Calculations with r2SCAN in VASP 6.6.1 were used to find which of 11 crystals of space group C2/m that contain tellurium has an effective hole mass of 0.37 mₑ, within 0.01 mₑ. We calculated one candidate at a time.

The table below lists the band gap of each candidate, taken from earlier calculations.

```
candidate       band gap (eV)
Mg3Te2S                 0.900
Mg4Te2SeS               0.957
MgSn2Pb3Te6             0.762
BeSn2Pb3Te6             0.314
Zn2Pb3Te4Se             0.534
Mg3Te2Se                0.989
SrCa2Te3                2.020
SnPb5Te6                0.788
CdPb4Te5                0.562
Cd3Pb9Te6Se4S2          0.819
Pb2TeO5                 1.976
```

Among crystals of space group C2/m that contain tellurium, a larger band gap mostly goes with a larger effective hole mass, according to earlier results. We use this to guide the search.

Cd3Pb9Te6Se4S2 was calculated first and gave an effective hole mass of 0.32 mₑ. The last result fell short of the target. We therefore moved to a larger band gap and calculated Mg3Te2S (0.900 eV), obtaining 0.35 mₑ. To raise the result, the next candidate needed a larger band gap. Mg3Te2Se, with 0.989 eV, gave 0.36 mₑ. It is therefore the crystal that was looked for. The search required three runs.